Which of 13 films with (100) faces has a work function of 5.9 eV, within 0.1 eV? We answer this by calculating the work function with PBE in VASP 6.6.1, one candidate after the other.

The table below lists the mean nearest-neighbour distance of every candidate, as known from earlier calculations.

| candidate | crystal structure | film | mean nearest-neighbour distance (Å) |
|---|---|---|---|
| Ti3CN2(100) | P2_1/m | 10.5 Å | 2.0189 |
| CaSn(100) | Cmcm | 4.8 Å | 3.0280 |
| NbWO4(100) | – | 11 Å, O at the surface | 1.9745 |
| CoAuAs2S2(100) | P2_1 | 17.6 Å | 2.3503 |
| TiTaSi4(100) | Amm2 | 5.3 Å | 2.4956 |
| ZnTeO4(100) | Pnma | 9.7 Å | 1.9068 |
| AlNi2As(100) | Pmn2_1 | 5.3 Å | 2.3559 |
| Al5Ag(100) | C2/m | 14.1 Å | 2.8408 |
| BaNi2P2(100) | I4/mmm | 7.9 Å | 2.4238 |
| ZrHf2TaSi4(100) | – | 11 Å, Ta at the surface | 2.6246 |
| ZrHfGe2(100) | Pmmn | 6.0 Å | 2.7428 |
| CoMoSi(100) | Pnma | 12.1 Å | 2.3522 |
| MoO2(100) | P4_2/mnm | 11.7 Å | 1.9781 |

To choose the next candidate, the workflow relies on earlier results for films with (100) faces: in these, a larger mean nearest-neighbour distance mostly comes with a smaller work function.

The search begins with TiTaSi4(100), whose work function is 4.6 eV. The target lies above this result, so the search continues with ZnTeO4(100), which has a smaller mean nearest-neighbour distance of 1.9068 Å. It yields 5.9 eV. That settles it after two runs: this crystal is the one we were looking for.